Task: find the share of Ga replaced by Tl at which Ga5In3C6 (Pm) has a formation energy of 1.22 eV/atom, give or take 0.02 eV/atom. Each run uses r2SCAN in GPAW 26.7.0. The available settings are 0, 20, 60, 80 and 100 %. No others can be run.

A first calculation at 80 % gives 1.16 eV/atom.

The value is below the target. To find out which way to move, we add a run at 20 %. This gives 0.82 eV/atom.

That took us further from the target. A run on the other side, at 100 %, gives 1.26 eV/atom.

No setting meets the target. The settings 80 % and 100 % are neighbours, and 1.22 eV/atom falls between their results. Both miss the tolerance. The nearer is 100 %, with 1.26 eV/atom. Linear interpolation puts the target at roughly 92 %.